# Searching among crystals of space group P-3m1 for a target longitudinal speed of sound

The aim is to find which of 10 crystals of space group P-3m1 has a longitudinal speed of sound of 5.8 km/s within 0.2 km/s. Calculations with PET-OMat-S in UPET treat the candidates one after the other. We list the known mean atomic mass of the candidates below.

```json
[
  {"candidate": "Mg3Bi2", "mean atomic mass (u)": 98.2},
  {"candidate": "Hf4Cr2CN", "mean atomic mass (u)": 105.5},
  {"candidate": "FeNi2Pt", "mean atomic mass (u)": 92.1},
  {"candidate": "La2O3", "mean atomic mass (u)": 65.2},
  {"candidate": "HfTi2C3", "mean atomic mass (u)": 51.7},
  {"candidate": "CrAgTe2", "mean atomic mass (u)": 103.8},
  {"candidate": "Fe2N3", "mean atomic mass (u)": 30.7},
  {"candidate": "MgVAsP", "mean atomic mass (u)": 45.3},
  {"candidate": "AlGa2Co2", "mean atomic mass (u)": 56.9},
  {"candidate": "HfTa2N3", "mean atomic mass (u)": 97.1}
]
```

The choice of candidates follows a trend seen in earlier results for crystals of space group P-3m1. In these, a higher mean atomic mass usually comes with a lower longitudinal speed of sound. The search begins with Mg3Bi2, which yields 3.1 km/s. The result lies below the target, which points to AlGa2Co2 with its lower mean atomic mass of 56.9 u. It yields 5.7 km/s. The crystal thus meets the target of 5.8 km/s, and no further candidate is needed.